For CdTe (zinc blende), we search for the strain along [001] under uniaxial stress that gives a transverse strain of 1.22 % within 0.10 %. The runs use PBEsol in VASP. Calculations are available only at -3, -1.5, +1.5 and +3 %.

At +3 %, the result is -1.19 %. The value so far is too low. Since a crystal that is stretched in one direction usually shrinks across it, the next run uses -1.5 %. It gives 0.61 %.

A straight line through the last two points meets the target near -3.0 %. We take -3 %, the nearest setting, which gives 1.23 %. This value is close enough to 1.22 %. The search is complete after three runs.

Below, the runs appear in the order in which they were carried out.

```
strain (%)  transverse strain (%)
3                           -1.19
-1.5                         0.61
-3                           1.23
```